Which of the 13 crystals that contain aluminium has a bulk modulus of 50.97 GPa, to within 5.00 GPa? The bulk modulus is calculated for one candidate at a time with MACE-MPA-0 in MACE 0.3.16. For reference, the table below lists the volume per atom of every candidate, taken from earlier calculations.

| candidate | structure | volume per atom (Å³) |
|---|---|---|
| TiNbAl2 | Cmmm | 16.47 |
| La2Al4Ni3Ag3 | Amm2 | 18.31 |
| ZrAlSiC | P4/mmm | 15.76 |
| TiTaAl4Co6 | Pmm2 | 12.38 |
| Zr3Ta3Al2C4 | P3m1 | 14.42 |
| Al2GaInAs3P | Amm2 | 24.23 |
| ZnAl4CdO8 | F-43m | 10.27 |
| AlGa2Sb2As | Imm2 | 27.58 |
| AlIn3As3N | P3m1 | 24.08 |
| Y3AlO6 | R3 | 13.01 |
| Al2Ga5InAs8 | Cm | 24.28 |
| Al2CuPt | P2_1 | 14.11 |
| Y6AlGaN8 | P3m1 | 15.99 |

For crystals that contain aluminium, earlier calculations indicate that a lower bulk modulus mostly accompanies a larger volume per atom. The candidates are ranked accordingly.

The first candidate is TiNbAl2, with a calculated bulk modulus of 152.80 GPa. The result lies above the target. We therefore move to a larger volume per atom and try AlGa2Sb2As (27.58 Å³), which gives 52.86 GPa. As this falls within the tolerance, the search ends with this crystal after two runs.